Which of 10 crystals of space group R-3m has a minimum direct gap of 4.40 eV, within 0.10 eV? I calculated the minimum direct gap for one candidate at a time, using PBEsol in Quantum ESPRESSO. The formation energy for each candidate, from earlier calculations:

| candidate | formation energy (eV/atom) |
|---|---|
| BaPbS2 | -1.33 |
| ZrCdF6 | -2.68 |
| NaTlO2 | -1.13 |
| ScInS2 | -1.35 |
| Zn2AlGa3O8 | -2.07 |
| CdHgO2 | -0.74 |
| MgSnN2 | -0.43 |
| RbYS2 | -1.93 |
| TiSi3O8 | -2.89 |
| Cs2BrCl | -1.97 |

For crystals of space group R-3m, earlier results show a smaller minimum direct gap mostly in those with a higher formation energy. The search follows this.

The search begins with BaPbS2, whose minimum direct gap is 1.71 eV.

That is too low, so the next candidate has a lower formation energy: ZrCdF6, at -2.68 eV/atom. It gives 4.37 eV.

This is the crystal I was looking for, so the search ends here.